# Adjustment of the pressure for a chosen lattice parameter a of NiAgAsCl (R3m)

The question here is at which pressure the lattice parameter a of NiAgAsCl (R3m) reaches 3.01 Å, within 0.02 Å. I answered it with PBE+rVV10L calculations in VASP. I could run the calculations only at the following settings: 0, 5, 10 and 20 GPa.

I began at 0 GPa, which gave 3.32 Å. The last result was too high, and because pressure usually shortens the lattice parameters, the following run used 10 GPa. It returned 3.13 Å. The last two runs, joined by a straight line, point to about 16.3 GPa. I therefore calculated at 20 GPa and obtained 3.01 Å. The result meets the target of 3.01 Å within the tolerance, which ended the search after three runs.